A search over crystals that contain antimony for a given elastic constant C44

Among 12 crystals that contain antimony, I looked for one with an elastic constant C44 of 29.8 GPa to within 1.0 GPa. The calculations were done with PET-OMat-S in UPET 0.3.1, one candidate at a time.

We already have the volume per atom of each candidate from earlier calculations. I have listed them here:

```
candidate     structure  volume per atom (Å³)
ZnSiSb2           I-42d                  28.3
Al2BSbAs2          P3m1                  22.4
AlB2Sb3           I-4m2                  22.1
TiCrSb            P-62m                  17.6
Al6Sb3As2P         P3m1                  26.3
CdSnSbP             R3m                  31.3
NaLi2LaSb2        P-3m1                  24.8
AlGaIn2Sb4          R3m                  33.3
NiAuSnSb           P3m1                  20.4
Cr2Pt2SnSb          R3m                  19.9
Fe3Sb        Cu3Au type                  13.6
AlGa2In2Sb5       I-4m2                  32.6
```

Earlier results for crystals that contain antimony show that those with a larger volume per atom mostly have a lower elastic constant C44, so I used that to guide the choice. Starting with Fe3Sb, the result was 65.7 GPa. The value is too high, so the next choice was ZnSiSb2, whose volume per atom is larger at 28.3 Å³. It came out at 39.9 GPa. Since the result is above the target, I moved to a larger volume per atom and took AlGa2In2Sb5 (32.6 Å³), which gave 30.0 GPa. Since that is close enough to 29.8 GPa, this crystal is the one the search was meant to find, and the search ends after three runs.